Which of 13 fluorine-doped crystals has a substitution energy of -2.7 eV, within 0.2 eV? Candidates are calculated one by one with r2SCAN in VASP 6.6.1. Candidates and their change in volume per atom, from earlier calculations:

| candidate | crystal structure | defect | change in volume (%) |
|---|---|---|---|
| Zr3TiO8 | I-42m | F-doped, cell of 24 atoms | 1.4 |
| ZnCdO2 | P3m1 | F-doped, cell of 32 atoms | 1.2 |
| W3MoN4 | P-6m2 | F-doped, cell of 24 atoms | 2.4 |
| NaNO2 | Imm2 | F-doped, cell of 32 atoms | 0.8 |
| HfTiW2O8 | Cmmm | F-doped, cell of 24 atoms | 1.3 |
| BiSbO4 | Cmmm | F-doped, cell of 24 atoms | 2.0 |
| Al6O | R-3m | F-doped, cell of 28 atoms | 1.1 |
| MgZn2O3 | P3m1 | F-doped, cell of 24 atoms | 2.7 |
| LiGaO2 | R-3m | F-doped, cell of 28 atoms | 3.7 |
| RuO2 | rutile | F-doped, cell of 24 atoms | 1.0 |
| Zr2Ti2CN3 | R-3m | F-doped, cell of 32 atoms | 1.1 |
| TiSn3Se4S4 | Cm | F-doped, cell of 24 atoms | -0.3 |
| Zr3HfCN3 | P3m1 | F-doped, cell of 32 atoms | 0.2 |

Among fluorine-doped crystals, those with a larger change in volume per atom mostly have a higher substitution energy, according to earlier results. The choice follows that.

1. Starting with F-doped HfTiW2O8 gives -0.3 eV.
2. To bring the value down, the next candidate has a smaller change in volume per atom: F-doped TiSn3Se4S4 (-0.3 %). It returns -2.9 eV.

The search ends with F-doped TiSn3Se4S4, at -2.9 eV, after two runs.